How to pick, from crystals that contain molybdenum, a crystal with a given formation energy

In this example we have 12 crystals that contain molybdenum and want to find one whose formation energy is -0.20 eV/atom, within 0.05 eV/atom. The formation energy is calculated for one candidate at a time, using PBE in VASP 6.6.1. To guide the search, we use the mean atomic mass, which is already known for every candidate and is listed in the following table.

```
candidate	structure	mean atomic mass (u)
Ba2MnMoO6	I4/mmm	52
Ni3Mo2Si	P6_3/mmc	66
Zr3Hf6NiMo4	P6_3/mmc	128
AlWMo2	Imm2	101
MoTe2Se9	Cmmm	88
Ta2W3MoN6	Amm2	91
Cu2MoSnS6	R3	53
W3Mo2	Fmmm	149
NbMo3N4	P2/m	55
Ta2Nb2WMoN6	P-6	76
ZrHfMo2N4	P-6m2	65
K2MoBr3Cl3	R3m	58
```

For crystals that contain molybdenum, earlier results suggest that a higher mean atomic mass usually goes together with a higher formation energy. This gives us a useful hint about which candidate to try next. The first candidate is W3Mo2, and the calculation gives a formation energy of 0.00 eV/atom. To bring the value down toward the target, we pick a crystal with a lower mean atomic mass, namely Zr3Hf6NiMo4 with 128 u. It yields -0.17 eV/atom. Since this result falls within the tolerance, we have found the crystal that matches -0.20 eV/atom, after two runs.